We want the share of Ag replaced by Li at which AgBr (rock salt) has a band gap of 0.77 eV, with a tolerance of 0.05 eV. Each run is a PBE calculation in FLEUR MaX-R8.1. All structures had first been relaxed with PBEsol. The properties were then calculated with another method. Runs can be done at 0, 25, 75 and 100 %, and at no other setting.

The first run, at 0 %, gives 0.66 eV.

The result of the first run, made at the edge of the range of settings, was below the target. This leaves settings on one side only. Of these, 25 % is run next, with the result 0.78 eV.

The result meets the target of 0.77 eV within the tolerance. The search stops here.